Target substitution energy in antimony-doped crystals that contain germanium

The question is which of 12 antimony-doped crystals that contain germanium reaches a substitution energy of 1.1 eV, with a tolerance of 0.1 eV. Candidates are calculated individually with PBE in CP2K.

For each candidate, the distance to the site's neighbours from earlier calculations is given below.

| candidate | crystal structure | defect | mean distance to neighbours (Å) |
|---|---|---|---|
| Si3Ge5 | P3m1 | Sb-doped, cell of 32 atoms | 2.637 |
| Si2Ge5Sn | P3m1 | Sb-doped, cell of 32 atoms | 2.653 |
| Si5Ge3 | P3m1 | Sb-doped, −3% biaxial strain in the (0001) plane, cell of 32 atoms | 2.582 |
| SiGe4Sn3 | P3m1 | Sb-doped, cell of 32 atoms | 2.788 |
| Si4Ge3Sn | P3m1 | Sb-doped, cell of 32 atoms | 2.655 |
| SiGe | zinc blende | Sb-doped, cell of 32 atoms | 2.611 |
| Si3Ge5Sn3C | P3m1 | Sb-doped, cell of 36 atoms | 2.716 |
| GeSe2 | – | Sb-doped, sheet, cell of 36 atoms | 2.727 |
| Ge2SnTe2Se | P3m1 | Sb-doped, cell of 24 atoms | 2.799 |
| Si3Ge3N8 | Pm | Sb-doped, cell of 28 atoms | 2.068 |
| Si2GeSn | R3m | Sb-doped, cell of 28 atoms | 2.644 |
| Ge3TeSeS | Cm | Sb-doped, cell of 24 atoms | 2.779 |

The candidates are antimony-doped crystals that contain germanium. For such antimony-doped crystals that contain germanium, earlier results link a larger distance to the site's neighbours with a lower substitution energy in most cases. The choice relies on this link. For the first candidate, Sb-doped Si3Ge5, the substitution energy comes out as 0.9 eV. Since the value is below the target, a crystal with a smaller distance to the site's neighbours is chosen next. This is Sb-doped Si5Ge3 (2.582 Å), which gives 1.3 eV. Fitting a straight line to the last two points gives a target distance to the site's neighbours near 2.609 Å. Sb-doped SiGe, with 2.611 Å, is the nearest candidate left and gives 1.1 eV. The value falls inside the tolerance. This is the crystal the search was for.